**Matching a set formation energy among crystals that contain aluminium**

Using PBE in the unnamed code, candidates from 14 crystals that contain aluminium are calculated in turn to find a formation energy of −0.739 eV/atom, within 0.100 eV/atom.

From earlier calculations, mean nearest-neighbour distance for each candidate is as follows.

| candidate | structure | mean nearest-neighbour distance (Å) |
|---|---|---|
| Y2ScAl2In3N8 | Cmm2 | 2.22 |
| Al2TlCuO4 | P-6m2 | 1.97 |
| ScAl3Ga2N6 | Cm | 1.93 |
| Al3GaS6 | R3 | 2.40 |
| AlInSbAs | Pm | 2.60 |
| LaAl2BiO6 | P-3m1 | 1.98 |
| Al3Ga2InN6 | P1 | 1.93 |
| AlIn2SbP2 | I4mm | 2.62 |
| Ca2Al7GaO14 | P1 | 1.82 |
| TaAlPb2O6 | Fm-3m | 2.13 |
| Na3LiAl4O8 | C2 | 1.88 |
| Al2CuAgSe4 | Pc | 2.45 |
| AlGa6InSb6As2 | Imm2 | 2.63 |
| AlBSb2 | R3m | 2.41 |

For crystals that contain aluminium, earlier calculations found a higher formation energy mostly where the mean nearest-neighbour distance is larger. The next candidate is picked on that basis.

First candidate: Ca2Al7GaO14, with a formation energy of −2.912 eV/atom. That is below the target, so the next candidate should have a larger mean nearest-neighbour distance: Al2CuAgSe4, whose mean nearest-neighbour distance is 2.45 Å. It gives −0.612 eV/atom. Linear estimate from the last two results: a mean nearest-neighbour distance of about 2.42 Å. Next is AlBSb2 (2.41 Å), the closest left, with 0.301 eV/atom. The result for AlBSb2 moved away from the target, against the rule of thumb, so the mean nearest-neighbour distance is not all that counts. The search goes on. Since the value is too high, TaAlPb2O6 is tried next for its smaller mean nearest-neighbour distance of 2.13 Å. It gives −2.186 eV/atom. A linear estimate from the last two results points to a mean nearest-neighbour distance near 2.29 Å. The closest remaining candidate is Y2ScAl2In3N8, at 2.22 Å, which gives −0.655 eV/atom. That matches the target of −0.739 eV/atom within the tolerance. Search done after five runs.